**Sc2Ni2SnTe (R3m): finding the right pressure for a target lattice parameter a**

Take Sc2Ni2SnTe (R3m). Which pressure gives it a lattice parameter a of 4.21 Å, to within 0.01 Å? We'll find out by running PBEsol in GPAW. Runs are possible at 0, 3, 6 and 9 GPa. That's the full list.

First run: 0 GPa. Result: 4.28 Å. Right now we are too high. Here is the physics: pressure usually shortens the lattice parameters. That points to 6 GPa. The result is 4.21 Å. This one is within the tolerance. So we are finished. It took two runs.